## Looking through crystals of space group I-4 for a given Debye temperature

So here's the problem: of 11 crystals of space group I-4, which one has a Debye temperature of 611 K, to within 20 K? We'll compute the Debye temperature one candidate at a time, with MACE-MPA-0 in MACE. So before starting, here is the volume per atom of each candidate, as found in earlier calculations.

| candidate | volume per atom (Å³) |
|---|---|
| HfSnTe4 | 39.575 |
| ScTaSi2O8 | 9.739 |
| La8SnPb5 | 34.430 |
| LiCdPO4 | 13.816 |
| AgSiBO4 | 11.616 |
| Zn4SiGeO8 | 12.244 |
| AlAgSiS4 | 22.443 |
| Si9Ge | 20.705 |
| BaSrHfTiO6 | 13.569 |
| NaGa2AgTe4 | 33.575 |
| ZnCdSn2Sb4 | 34.061 |

Among crystals of space group I-4, a larger volume per atom has mostly gone with a lower Debye temperature in earlier results, so we can use the volume per atom as a guide. Let's begin with AgSiBO4. Its Debye temperature is 495 K. The value is below the target, so we move to ScTaSi2O8, with its smaller volume per atom of 9.739 Å³. It gives 624 K. That meets the target of 611 K within the tolerance, so this crystal is the answer. The search took two runs.